For Li2NbBiO6 (R3), a density of 5.937 g/cm³ is wanted, within 0.006 g/cm³. The biaxial strain in the (0001) plane that gives it is found from MACE-MPA-0 calculations in MACE 0.3.16. Only the settings -1.5, -1, -0.5 and 0 % are available for runs.

The search is started at -0.5 %. The result is 5.899 g/cm³. -1 % is chosen next. The reason is that the current value is too low and stretching a crystal usually lowers its density. The run at -1 % gives 5.939 g/cm³. The result is close enough to 5.937 g/cm³, and the search is complete. Interpolated between runs, the exact value 5.937 g/cm³ would lie at about -0.975 %.